To find a crystal with a formation energy of -0.72 eV/atom within 0.10 eV/atom among 14 crystals that contain tantalum, candidates are calculated one after another with PBEsol in Quantum ESPRESSO.

The search can draw on the mean atomic mass, which is known for every candidate:

\begin{tabular}{lrr}
\hline
candidate & structure & mean atomic mass (u) \\
\hline
NaTa3O8 & Pmmn & 57.82 \\
Ta2Ru2CN3 & C2/m & 77.26 \\
Ta2CrC2 & R-3m & 87.58 \\
Ba2TaFeO6 & Fm-3m & 60.74 \\
ScTaO4 & C2/m & 48.32 \\
KLiTaNbSe6 & R3 & 79.37 \\
TaNbAg2O6 & Amm2 & 58.56 \\
Ta2ZnO6 & P4\_2/mnm & 58.14 \\
NaLiTaNbO6 & R3 & 39.98 \\
TaNbP2O10 & P4mm & 35.41 \\
Ta3NbRu4 & Pmmm & 130.00 \\
TaVN2 & P-6m2 & 64.98 \\
BaSrScTaO6 & P4/nmm & 54.69 \\
TaAl2C2 & P6\_3/mmc & 51.79 \\
\hline
\end{tabular}

For crystals that contain tantalum, earlier results link a higher mean atomic mass with a higher formation energy in most cases, which indicates where to look next.

First, Ba2TaFeO6 is calculated, giving a formation energy of -2.67 eV/atom.

Since the result falls short of the target, the next choice is Ta2CrC2, whose mean atomic mass of 87.58 u is higher. It yields -0.33 eV/atom.

The last two results, taken along a straight line, suggest a mean atomic mass of roughly 83.11 u. Among the candidates left, KLiTaNbSe6 with 79.37 u is the closest match and gives -0.74 eV/atom.

This crystal is the one sought, which ends the search after three runs.